# Crystals of space group P3m1 that contain arsenic screened by band gap

Here the question is which of 11 crystals of space group P3m1 that contain arsenic reaches a band gap of 0.746 eV, give or take 0.040 eV. The band gap is computed for one candidate at a time, with B3LYP in VASP. Before these calculations, all structures were relaxed with a different method, PBE. The table gives the known mean atomic mass of every candidate.

```
candidate      mean atomic mass (u)
In8Sb3As3P2                   98.16
AlIn5As6                      87.55
Al4B4Sb5As3                   61.55
Al8Sb3As3P2                   54.24
In3As2P                       87.55
Al3As2P                       43.63
Al2BSb2As                     63.87
GaInSbAs                      95.31
Ga4In4Sb4AsP3                 87.07
Al2InSb2As                    81.20
Ga8Sb3As3P2                   75.61
```

Earlier results for crystals of space group P3m1 that contain arsenic show that those with a higher mean atomic mass mostly have a smaller band gap, and we use this to guide the choice. The search begins with GaInSbAs, for which the band gap is 0.515 eV. Because the last result is too low, the next choice is AlIn5As6, a crystal with a lower mean atomic mass (87.55 u). It gives 0.704 eV. A linear estimate from the last two results places the target near a mean atomic mass of 85.83 u. The nearest remaining candidate is Ga4In4Sb4AsP3 (87.07 u), which yields 0.696 eV. This goes against the rule: Ga4In4Sb4AsP3 is further from the target, not closer. The mean atomic mass evidently does not decide everything, and the search goes on. Since the result is below the target, the next candidate should have a lower mean atomic mass. We choose Al2InSb2As (81.20 u), which gives 0.751 eV. This crystal meets the target within the tolerance, and no further candidates need to be checked.